### Finding the biaxial strain in the (001) plane at which Al3Co2Cu (C2/m) reaches a target mean nearest-neighbour distance

To find the biaxial strain in the (001) plane at which the mean nearest-neighbour distance of Al3Co2Cu (C2/m) is 2.475 Å, within 0.002 Å, I ran a series of calculations with PBE in SIESTA. The settings open to us are -3.6, -2.4, -1.2 and 0 %, and no other values can be run.

To begin with I tried 0 %, which gave 2.488 Å. Since the value was too high and stretching a crystal usually moves its atoms apart, the sensible next step was −2.4 %. It gave 2.460 Å. From a linear estimate based on the last two runs, the target should lie near −1.1 %, so I went to the nearest available setting, −1.2 %, and got 2.476 Å. Since this lies within the tolerance, the search was complete after three runs.